The question here is at which pressure the change in volume per atom of K4Cd2CS2 (P4/mmm) comes within 0.30 % of -2.52 %. I answered it with PBE calculations in SIESTA 5.4.2. Only the settings 0.5, 1, 1.5 and 2 GPa are open to calculation here.

My first run was at 2 GPa, and the result is -8.20 %. At the extreme setting used first, the result was too low. I therefore turned to the remaining side and ran 1.5 GPa, which gives -6.40 %.

A straight line through the last two runs reaches the target at about 0.42 GPa. The nearest setting available is 0.5 GPa, which gives -2.32 %. With this result the search is finished, after three runs in total.